## Locating the biaxial strain in the (0001) plane at which TiB2 (P6/mmm) reaches a set maximum zone-centre phonon frequency without LO shift

For TiB2 (P6/mmm), which biaxial strain in the (0001) plane brings the maximum zone-centre phonon frequency without LO shift to 849.43 cm⁻¹, within 6.00 cm⁻¹? Each trial is a PET-OMat-S calculation in UPET. The available settings are -1, 0, +1 and +2 %. There are no runs at any other setting.

Starting point: 0 %, which gives 884.07 cm⁻¹.

Too high, and one run alone gives no direction. At +2 % the result is 809.46 cm⁻¹.

Draw a straight line through the last two points: it hits the target near +0.9 %. We take +1 %, the closest setting, and get 846.22 cm⁻¹.

That is within the tolerance, so the search stops here.

Written out in one place, the runs above in the order they were made:

| strain (%) | max. phonon at Γ, no LO shift (cm⁻¹) |
|---|---|
| 0 | 884.07 |
| 2 | 809.46 |
| 1 | 846.22 |